The band gap of crystals that contain iodine: a search for a given value

To find a crystal among 15 crystals that contain iodine with a band gap of 1.71 eV, within 0.10 eV, the candidates were calculated one by one with PBEsol, using the unnamed code.

For each candidate, the formation energy from earlier calculations is collected in the table below.

```
candidate,structure,formation energy (eV/atom)
Na2SiI5Br,I4mm,-0.8367
Zn2PI,P-6m2,-0.1369
In2ICl,C2/m,-0.6936
Ag2AuI3,P-3m1,-0.1710
Cu6I3BrF2,P31m,-0.3556
Cu2IBr,P3m1,-0.2829
Sn4P4IBr3,P1,-0.1673
Cs4ZrHfI12,R-3m,-1.4735
NiI,rock salt,0.0711
LiCuIBr,P3m1,-0.9309
Cs2GePbI4Br2,I4/mmm,-1.1737
BaBiIO2,Cmcm,-1.9491
CsRbPb2IBr2Cl3,Pmm2,-1.3991
AlI,NiAs type,-0.0663
K4I3Cl,Im-3m,-1.6428
```

In selecting candidates, I relied on the trend found earlier for crystals that contain iodine: those with a higher formation energy mostly showed a smaller band gap. For the first candidate, CsRbPb2IBr2Cl3, the calculation gave a band gap of 1.56 eV. The result was too low. A candidate with a lower formation energy was therefore chosen, Cs4ZrHfI12 at -1.4735 eV/atom, and it gave 1.74 eV. This was the crystal that had been sought, and the search ended there.